The goal is an elastic constant C11 of 237 GPa, within 10 GPa. There are 13 crystals of space group P3m1 that contain nitrogen to choose from, and each is calculated with PET-MAD-S 1.6 in UPET only when needed. The table below lists the formation energy of every candidate, taken from earlier calculations.

```
candidate    formation energy (eV/atom)
HfCuN2                          -0.8176
AlInSbN                         -0.1071
MgSiN2                          -1.0304
In2BAs2N                        -0.0283
Al2Ga4As3N3                     -0.4081
Al5GaP2N4                       -0.9739
InAlN2                          -0.7682
Al2PN                           -0.8160
Al6SbAs3N2                      -0.4285
ScIn5N6                         -0.4230
HfTiTaN3                        -1.6480
Al2Ga3InN6                      -0.8520
Ti3Mo3C2N4                      -0.9134
```

To pick the next candidate, we use a trend seen in earlier results for crystals of space group P3m1 that contain nitrogen: a higher formation energy mostly comes with a lower elastic constant C11.

The search begins with HfTiTaN3, whose elastic constant C11 is 379 GPa.

Too high. A higher formation energy is needed, so Al5GaP2N4 (-0.9739 eV/atom) is next, giving 233 GPa.

Since the result lies within the tolerance, the search is over and this crystal is the one sought.